This section asks one question. What strain along [001] under uniaxial stress gives TiPd3 (Cu3Au type) a volume per atom of 14.764 Å³, within 0.007 Å³? Runs with r2SCAN in the unnamed code settle it. We can compute results at -1.6, -0.8, 0, +0.8 and +1.6 %, and at no other setting.

At 0 %, the first run yields 14.744 Å³.

A value that is too low calls for a change of setting. Since stretching a crystal usually gives it more volume, the change went toward +0.8 %. This gave 14.779 Å³. The search ends without a match. The settings 0 % and +0.8 % are neighbours, and the target of 14.764 Å³ lies between their results. Neither result is within the tolerance. The closest is +0.8 %, with 14.779 Å³. A straight line between the two results reaches the target at about +0.46 %.